### Finding the biaxial strain in the (0001) plane that gives SiGe2Sn (P3m1) the wanted volume per atom

Using PET-OMat-S in UPET, we looked for the biaxial strain in the (0001) plane at which the volume per atom of SiGe2Sn (P3m1) comes to 26.09 Å³, allowing a deviation of 0.06 Å³. Calculations are available only at -1.5, -0.75, 0, +0.75 and +1.5 %, so the answer is limited to these settings.

The search began at 0 %, where the value is 25.80 Å³. It is known that stretching a crystal usually gives it more volume. As the value so far is too low, the search turned to +0.75 %, where the result was 26.11 Å³. With this the target of 26.09 Å³ is met within the tolerance, and the search is complete. An interpolation between the runs puts the point of exactly 26.09 Å³ near +0.702 %.